# MgCdO2 (P4/mmm): setting the mean nearest-neighbour distance by way of the thickness of a film with (110) faces

Here the task is to find which thickness of a film with (110) faces gives MgCdO2 (P4/mmm) a mean nearest-neighbour distance of 2.192 Å, within 0.002 Å, and PBE calculations in GPAW do the work. We're limited here, because the only settings available for a run are 4.6, 6.9, 9.2 and 11.5 Å.

The first run is at 11.5 Å, and it comes out at 2.208 Å. The first run lay at the limit of the available settings, and its value is too high. Of the settings left, 6.9 Å is taken next. The result is 2.187 Å. With the target bracketed by 6.9 Å and 11.5 Å, 9.2 Å is the natural next setting. It gives 2.193 Å. That result is within the tolerance, and the search ends.